# Selecting from films with (11-20) faces by electron affinity

We now ask which of 12 films with (11-20) faces has an electron affinity of 3.98 eV, within 0.10 eV, calculating the electron affinity for one candidate at a time with HSE06@PBE in GPAW. The geometries entering these calculations come from a prior relaxation with PBE. From earlier calculations we already know the band gap of each candidate, as listed in the following table.

| candidate | crystal structure | film | band gap (eV) |
|---|---|---|---|
| GeSnSe2(11-20) | R3m | 6.2 Å | 1.00 |
| MgSiN2(11-20) | R3m | 7.7 Å | 2.79 |
| ZnGeO3(11-20) | R3c | 10.2 Å | 2.66 |
| AlGa2As3(11-20) | P3m1 | 6.1 Å | 0.95 |
| ZnCdTe2(11-20) | R3m | 4.5 Å | 2.82 |
| GaAlN2(11-20) | R3m | 9.5 Å | 3.19 |
| Mg2PCl(11-20) | P3m1 | 4.0 Å | 2.57 |
| SnPb2SeS2(11-20) | P3m1 | 6.4 Å | 0.86 |
| Ca2ClF3(11-20) | R3m | 7.8 Å | 6.50 |
| AlInP2(11-20) | R3m | 4.1 Å | 2.81 |
| CaCN2(11-20) | R-3m | 5.6 Å | 3.50 |
| Ga2S3(11-20) | R-3c | 12.4 Å | 2.11 |

Our choice is guided by earlier results for films with (11-20) faces, in which a larger band gap mostly went along with a smaller electron affinity.

Our first choice is ZnCdTe2(11-20), for which we obtain 3.10 eV. Since the value is too low, the search turns to a smaller band gap, choosing Mg2PCl(11-20) (2.57 eV). It gives 3.04 eV. Contrary to the rule of thumb, Mg2PCl(11-20) took us further from the target, which shows that the band gap does not decide everything. The search goes on. As the last result is too low, we pick GeSnSe2(11-20), whose band gap of 1.00 eV is smaller, and find 3.97 eV. That falls within the tolerance, so the search ends here with this crystal after three runs.